**Adjusting the share of Ni replaced by Cu to obtain a chosen mean nearest-neighbour distance for Ni (fcc)**

To find the share of Ni replaced by Cu at which Ni (fcc) has a mean nearest-neighbour distance of 2.490 Å, within 0.004 Å, a series of PBE calculations was run in VASP. Runs can be performed at 0, 25, 50, 75 and 100 %, and at no settings in between.

The first run, at 75 %, gives 2.545 Å. This is too high, and a single run does not show which direction to go, so a second run is made at 100 %. It gives 2.569 Å. According to a straight line through the previous two runs, the target lies at about 18 %. At 25 %, the setting closest to this, the calculation gives 2.506 Å. From the last two runs, a linear estimate puts the target at about 6 %. The closest setting available is 0 %, and there the result is 2.488 Å. This is within the tolerance of the target, so the search ends here.